### A prescribed volume per atom for HgS (P6_3mc) and the biaxial strain in the (10-10) plane required to reach it

The aim is to find the biaxial strain in the (10-10) plane that brings the volume per atom of HgS (P6_3mc) to 25.016 Å³, within 0.020 Å³. This is done by a sequence of calculations with Stillinger-Weber in LAMMPS 22 Jul 2025. The settings open to calculation are restricted to -1.5, -1, -0.5 and 0 %.

At 0 %, the first run yields 25.128 Å³. The value obtained so far is too high. Since stretching a crystal usually gives it more volume, the next run is made at −0.5 %, which gives 25.005 Å³. The deviation from the target of 25.016 Å³ is within the tolerance, so the search stops here, after two runs in all.